This search goes through 13 crystals of space group C2/m to find a mean nearest-neighbour distance of 3.033 Å, within 0.040 Å. One candidate is calculated at a time, using rev-vdW-DF2 in VASP.

The mean atomic mass of every candidate is known beforehand:

```
candidate,mean atomic mass (u)
CoAuBi4,182
NiPS3,37
TiCrTe4,102
MnPSe3,65
PdAs2S6,50
MnI2,103
Sb2Te2Se,116
MnSbS3,55
GeSnBi2Sb2Te8,134
PbHClO,65
TiMoTe4,109
Sb4Te5Se,120
PtSbS3,83
```

In crystals of space group C2/m, as earlier results show, the mean nearest-neighbour distance mostly rises with the mean atomic mass: a higher mean atomic mass goes with a larger mean nearest-neighbour distance. This guides the search. The first candidate is MnI2. Its mean nearest-neighbour distance comes out as 2.876 Å. Since the value is too low, Sb4Te5Se is chosen next for its higher mean atomic mass, 120 u. It gives 3.030 Å. This crystal is the one that was looked for, and the search ends after two runs.